Task: find the biaxial strain in the (0001) plane at which TiSi6C7 (R3m) has a band gap of 1.175 eV (tolerance 0.004 eV). Calculations are run with r2SCAN in VASP. Geometries: relaxed earlier with PBEsol. No settings other than -1.5, -0.75, 0, +0.75 and +1.5 % can be run.

Run 1, at -1.5 %: 0.947 eV. The first run was made at an end of the available range and gave a value that was too low, so only settings on one side remain. -0.75 % was run next and gave 1.021 eV. The last two runs, joined by a straight line, put the target near +0.81 %. At +0.75 %, the nearest available setting, 1.163 eV is obtained. Not far enough yet. The next run is at +1.5 %: 1.182 eV. No available setting reaches 1.175 eV within the tolerance. The target falls between the results at +0.75 % and +1.5 %, two neighbouring settings. Of these, +1.5 % is closer, with 1.182 eV. A linear estimate between the two results places the target at about +1.22 %.